Finding a crystal with a chosen elastic constant C44 among crystals that contain nitrogen

Using PET-OMat-S in UPET, we work through 10 crystals that contain nitrogen, one at a time, in search of an elastic constant C44 of 117 GPa within 5 GPa. The table below collects the formation energy of every candidate from earlier calculations.

```
candidate          formation energy (eV/atom)
YSc3InN5 (R3m)                         -1.448
Nb2CrN3 (I4/mmm)                       -0.768
V8Al2C3N3 (P3m1)                       -0.759
Al2InSb2N (I-4m2)                      -0.050
TbN (rock salt)                        -1.730
ZrCrMo4N6 (P3m1)                       -0.606
In2TeN (R-3m)                           0.261
VMnN (I4_1md)                          -0.574
Ca6SnBiN2 (Fm-3m)                      -0.940
RuWN2 (P3m1)                            0.060
```

The choice follows a trend from earlier results for crystals that contain nitrogen: where the formation energy is higher, the elastic constant C44 is mostly lower. The first candidate is Nb2CrN3, and its elastic constant C44 comes out as 69 GPa. We continue with YSc3InN5, whose formation energy is lower at -1.448 eV/atom, because the last result is too low. This yields 100 GPa. This is too low, so we turn to a crystal with a lower formation energy: TbN, with -1.730 eV/atom, which gives 118 GPa. This crystal meets the target of 117 GPa, and the search stops.